Screening crystals of the CsCl type for a given minimum direct gap

One candidate at a time, PBE calculations in VASP 6.6.1 give the minimum direct gap of 12 crystals of the CsCl type, until one reaches 2.068 eV within 0.100 eV.

The candidates and their formation energies, as found in earlier calculations, are these:

\begin{tabular}{lr}
\hline
candidate & formation energy (eV/atom) \\
\hline
InBr & -0.704 \\
LiCl & -1.561 \\
TlBr & -0.904 \\
RbF & -2.566 \\
KCl & -1.904 \\
TlI & -0.724 \\
KI & -1.522 \\
RbBr & -1.784 \\
RbI & -1.564 \\
NaBr & -1.498 \\
CsI & -1.634 \\
CsBr & -1.837 \\
\hline
\end{tabular}

Within crystals of the CsCl type, earlier results link a higher formation energy to a smaller minimum direct gap in most cases. This points the search to the next candidate. The calculation for LiCl, the first candidate, gives 5.224 eV. This is too high, so a crystal with a higher formation energy is next: InBr, with -0.704 eV/atom. It gives 1.091 eV. The last two results, joined by a straight line, reach the target at a formation energy of about -0.907 eV/atom. Next comes TlBr, the closest left at -0.904 eV/atom, which gives 1.998 eV. With a value this close to the target of 2.068 eV, this crystal is the answer, found after three runs.